Locating a wanted formation energy among crystals that contain osmium

Which of 8 crystals that contain osmium reaches a formation energy of -2.0738 eV/atom, within 0.0400 eV/atom? To answer this, the formation energy is calculated with PBEsol in the unnamed code, one candidate after another.

For all candidates the mean atomic mass is known in advance, as the following table shows.

| candidate | structure | mean atomic mass (u) |
|---|---|---|
| Ba2AlOsS6 | Fm-3m | 68.4 |
| Sr2GaOsO6 | Fm-3m | 53.1 |
| ScOs2 | P6_3/mmc | 141.8 |
| OsB2 | P6_3/mmc | 70.6 |
| Pt4Os | R-3m | 194.1 |
| CsTlOs4O12 | I-4m2 | 71.7 |
| Na2OsBr6 | Fm-3m | 79.5 |
| OsP2 | Immm | 84.1 |

Earlier results for crystals that contain osmium show that those with a higher mean atomic mass mostly have a higher formation energy, and this trend guides the choice of candidates.

The first crystal calculated is Pt4Os, which gives 0.0332 eV/atom. The result is too high, so a candidate with a lower mean atomic mass is needed, and Sr2GaOsO6, at 53.1 u, gives -2.1000 eV/atom. This crystal is therefore the one that was sought, and the search ends here.